Which strain along [001] under uniaxial stress brings the volume per atom of CdS (zinc blende) to 26.128 Å³, give or take 0.005 Å³? The answer comes from PET-OMat-S calculations in UPET. No values are stored for settings other than -1, -0.5, 0, +0.5 and +1 %.

At 0 %, the starting run gives 26.147 Å³.

It is known that stretching a crystal usually gives it more volume. With the current value too high, the next setting is −0.5 %, and it gives 26.127 Å³.

With the target of 26.128 Å³ met within the tolerance, the search ends.